**Finding the share of Br replaced by Cl that gives CsPbBr3 (cubic perovskite) the wanted volume per atom**

For CsPbBr3 (cubic perovskite), we search for the share of Br replaced by Cl that gives a volume per atom of 39.682 Å³, with a tolerance of 0.300 Å³. The calculations use PET-OMat-S+D3(BJ) in UPET. The available settings are 0, 33.3, 66.7 and 100 %. Nothing in between can be computed.

The first setting is 66.7 %, which gives 38.114 Å³.

That is too low. One run does not tell us which way to go, so we make a second run at 0 %, which gives 41.648 Å³.

Fitting a straight line to the last two points gives about 37 %. The closest setting we can use is 33.3 %, with a result of 39.852 Å³.

The result lies within the tolerance, which completes the search.